The question addressed here is which of 15 crystals that contain germanium reaches a mean nearest-neighbour distance of 2.558 Å, with a tolerance of 0.030 Å. It is answered by calculating the mean nearest-neighbour distance with LAK in VASP, candidate by candidate. The values of the mean atomic mass, known beforehand for all candidates, are given in the table below.

| candidate | structure | mean atomic mass (u) |
|---|---|---|
| ZrGe2SnO6 | R3m | 45 |
| Ca2LaGeP | P4mm | 65 |
| HfGeO4 | Cmmm | 53 |
| Si2GeSn | P-4m2 | 62 |
| Ti4AlGeC2 | P-6m2 | 39 |
| Zr3TaSi2Ge2 | Pm | 82 |
| Si3Ge | P3m1 | 39 |
| Si5GePb2 | Cmm2 | 78 |
| Si3Ge3Sn2 | P3m1 | 67 |
| Mo3Ge | Pm-3n | 90 |
| SiGe2C | P-4m2 | 46 |
| GeO2 | rutile | 35 |
| Si3GeSn2 | Cm | 66 |
| TaGe | P2_13 | 127 |
| SiGe3 | P-4m2 | 61 |

For crystals that contain germanium, previous results show a tendency for the mean nearest-neighbour distance to be larger where the mean atomic mass is higher. This is used to guide the search. Calculated first, ZrGe2SnO6 gives a mean nearest-neighbour distance of 2.007 Å. With the value too low, Mo3Ge is chosen next for its higher mean atomic mass of 90 u. The calculation returns 2.573 Å. This lies within the tolerance around the target of 2.558 Å, so this crystal is the one sought. The search required two runs.